# Crystals of space group Amm2: looking for a given longitudinal speed of sound

This search goes through 11 crystals of space group Amm2 to find one with a longitudinal speed of sound of 6.1 km/s within 0.2 km/s. Candidates are calculated one by one using PBE in the unnamed code.

Each candidate comes with a known mean atomic mass, listed below.

<table>
<tr><th>candidate</th><th>mean atomic mass (u)</th></tr>
<tr><td>Al4SbAsP2</td><td>46</td></tr>
<tr><td>MgZnGe4O10</td><td>34</td></tr>
<tr><td>MgZr4ZnO10</td><td>38</td></tr>
<tr><td>ZnCd3SeS3</td><td>72</td></tr>
<tr><td>MgZnCd2S2O2</td><td>51</td></tr>
<tr><td>TiPN3</td><td>24</td></tr>
<tr><td>MgZnCd2S4</td><td>55</td></tr>
<tr><td>NbAlPb2O6</td><td>63</td></tr>
<tr><td>VW2N3</td><td>77</td></tr>
<tr><td>Ca2NbBiO6</td><td>48</td></tr>
<tr><td>VFeB2</td><td>32</td></tr>
</table>

Among crystals of space group Amm2, a higher mean atomic mass mostly goes with a lower longitudinal speed of sound, according to earlier results. That helps us decide which candidate to try.

1. We start with NbAlPb2O6, which gives 4.9 km/s.
2. Too low. We pick MgZnCd2S4, whose mean atomic mass is lower at 55 u, and obtain 4.5 km/s.
3. The result for MgZnCd2S4 breaks the rule of thumb, a reminder that the mean atomic mass is not the only factor. The search continues. To bring the result up, we choose MgZr4ZnO10, whose mean atomic mass of 38 u is lower. Its result is 6.8 km/s.
4. Fitting a straight line to the last two results gives a mean atomic mass of about 43 u. The best match left is Al4SbAsP2 (46 u), which comes out at 6.1 km/s.

Its value is close enough to 6.1 km/s, which makes it the crystal we wanted. The search took four runs.